### Finding the pressure that gives Si6GeC5 (Cm) a chosen mean nearest-neighbour distance

Our question is at what pressure the mean nearest-neighbour distance of Si6GeC5 (Cm) reaches 1.9220 Å, allowing a tolerance of 0.0020 Å. To answer it, we run calculations with PET-OMAD-S in UPET. Only 0, 4, 8 and 12 GPa are available as settings for the runs, and any answer must be chosen from among them.

At 4 GPa, the starting point of the search, the result is 1.9083 Å. Since the result so far is too low and since pressure usually brings the atoms closer together, the sensible next step is 0 GPa. Running it gives 1.9206 Å. That result is close enough to the target, 1.9220 Å, and the search ends after two runs.